Biaxial strain in the (010) plane as a control on the in-plane stress of Cd3TeSe2 (Cmc2_1)

For Cd3TeSe2 (Cmc2_1), we search for the biaxial strain in the (010) plane that yields an in-plane stress of -1.623 GPa within 0.200 GPa, running PBEsol calculations in VASP 6.6.1. Runs are available at -2, -1, +1 and +2 % and at no other settings.

At +2 %, the first calculation yields 1.527 GPa. The search now has a value that is too high. Because more stretching needs more tensile stress, it turns to +1 %, and this run produces 0.786 GPa. From the last two runs, a linear estimate gives about -2.3 %. The nearest setting we can use is -2 %, which yields -1.651 GPa. This meets the target of -1.623 GPa within the tolerance, so no further runs are needed.